Which of the 9 crystals of space group P4_2/m reaches a maximum atomic spin moment of 3.00 μB, within 0.10 μB, follows from calculations with PBE+U in VASP, run for one candidate at a time. Each candidate already has a calculated volume per atom from earlier work, listed here:

| candidate | volume per atom (Å³) |
|---|---|
| FeOF | 11.3 |
| Cs2V4O9 | 17.8 |
| K2Cr4O9 | 16.1 |
| Rb2Cr4O9 | 16.7 |
| Cs2Cr4O9 | 17.5 |
| K2Mn4O9 | 15.9 |
| YFeF6 | 12.6 |
| Rb2Mn4O9 | 16.5 |
| Rb2V4O9 | 17.0 |

Earlier results for crystals of space group P4_2/m show that those with a larger volume per atom mostly have a smaller maximum atomic spin moment. This guides the choice of candidates.

Rb2Cr4O9 comes first and gives 2.12 μB.

Since the value lies below the target, the search picks K2Mn4O9, whose volume per atom of 15.9 Å³ is smaller. It gives 3.01 μB.

This crystal is the one the search looks for, so the search stops here.